Here it is shown how one of 10 crystals that contain magnesium can be found with a formation energy within 0.07 eV/atom of −0.66 eV/atom. Each calculation is made with SevenNet-l3i5 in SevenNet 0.13.0 and covers a single candidate. The table below gives the volume per atom for each candidate, as obtained in earlier calculations.

| candidate | structure | volume per atom (Å³) |
|---|---|---|
| Mg3Zn4CdO8 | Pm | 12.884 |
| MgSb2O6 | P4_2/mnm | 11.647 |
| MgBi2O6 | P4_2/mnm | 13.409 |
| LaMg2PO2 | I4/mmm | 16.673 |
| Mg2TiGeO6 | C2/m | 9.739 |
| LuMg2TaO6 | P4/mmm | 13.529 |
| MgHgSe2 | P3m1 | 28.986 |
| Mg5Te4S | R3m | 32.019 |
| Mg3ZnF8 | Cmmm | 11.532 |
| MgCd2Hg3S6 | P3m1 | 26.146 |

For crystals that contain magnesium, the volume per atom and the formation energy have mostly risen together in earlier results: a larger volume per atom went with a higher formation energy. The next candidate is chosen on this basis.

First, MgBi2O6 is calculated, and a value of −1.24 eV/atom is found. A larger volume per atom should bring the value up, so LaMg2PO2 is chosen, with 16.673 Å³. Its result is −2.07 eV/atom. The rule of thumb does not hold for LaMg2PO2: its result has moved away from the target. Other factors besides volume per atom must play a part, and the search is continued. A larger volume per atom should bring the value up, so MgHgSe2 is chosen, with 28.986 Å³. Its result is −0.71 eV/atom. This crystal is therefore the one that was looked for, and the search is complete.